**Finding a crystal with a wanted effective hole mass among crystals that contain hafnium**

We are looking for a crystal among 12 crystals that contain hafnium whose effective hole mass is 3.22 mₑ, to within 0.07 mₑ. Each candidate is calculated with PBE in SIESTA 5.4.2, one after the other. Below are the values of band gap for all candidates, as obtained in earlier calculations.

```
candidate            band gap (eV)
Zr3HfS8 (C2/c)                0.92
Hf3N4 (Fd-3m)                 0.90
HfTiPb2O6 (Amm2)              2.34
Hf2S3O (P2_1)                 1.26
ZrHfSnPb3O9 (Cm)              2.82
HfSiO4 (P2_1/c)               2.99
HfAl2GeO6 (P4/mmm)            2.02
Hf2TiSiO8 (Cmm2)              2.04
HfZn2SiO6 (R3)                3.41
Y4Hf2TiSnO14 (C2/m)           2.99
HfSO (P2_13)                  2.81
MgHfO3 (C2/m)                 4.21
```

Among crystals that contain hafnium, a larger band gap has mostly gone together with a larger effective hole mass in earlier results. That trend helps decide which candidate to try next. For the first candidate, HfAl2GeO6, the result is 2.12 mₑ. Too low. We therefore moved to a larger band gap and took HfZn2SiO6, with 3.41 eV. It yields 3.21 mₑ. This is within the tolerance, so this crystal is the one sought.